## Tuning the share of In replaced by Al to reach a chosen longitudinal speed of sound in InN (zinc blende)

Here is the question. At which share of In replaced by Al does the longitudinal speed of sound of InN (zinc blende) reach 7.0 km/s, within 0.2 km/s? We answer it with PBEsol calculations in VASP. Nothing between the listed points is computed. The available settings are 25, 50, 75 and 100 %.

The first run is at 25 %. It gives 6.1 km/s.

At the extreme setting used first, the computed value is too low. The remaining settings lie on a single side, and 50 % is taken next. It gives 7.0 km/s. This meets the target 7.0 km/s within the tolerance. No more runs are needed.